In this exercise we look among 9 crystals of space group I-4 that contain sulfur for one with a minimum direct gap of 2.154 eV, within 0.060 eV. The minimum direct gap is calculated for one candidate at a time with optB88-vdW in VASP 6.6.1. All calculations start from structures that were relaxed with r2SCAN in a previous step.

To guide the choice, the table below lists the mean atomic mass of each candidate, which is already known.

```
candidate  mean atomic mass (u)
Li2CuPS4                   29.6
Na2GaInS4                  44.8
Na2CuPS4                   33.6
GaInAg2S4                  66.1
Li2GaInS4                  40.8
K2GaInS4                   48.9
CuAu2PS4                   77.1
Ga2HgS4                    66.9
CuAg2PS4                   54.8
```

The choice of candidates is guided by earlier results for crystals of space group I-4 that contain sulfur, in which a higher mean atomic mass mostly comes with a smaller minimum direct gap.

As a first candidate we take GaInAg2S4, which gives 0.666 eV. The result lies below the target. Following the rule of thumb, we pick a crystal whose mean atomic mass is lower, namely Na2CuPS4 (33.6 u), and obtain 2.258 eV. From the last two results, a linear estimate gives a mean atomic mass of roughly 35.7 u. Among the candidates left, Li2GaInS4 is nearest with 40.8 u. The result is 2.534 eV. The result for Li2GaInS4 moved away from the target, against the rule of thumb, so the mean atomic mass is not all that counts. We continue the search. Because the value is above the target, we look for a higher mean atomic mass and take K2GaInS4 (48.9 u). Its result is 2.160 eV. This is the crystal we wanted, found after four runs.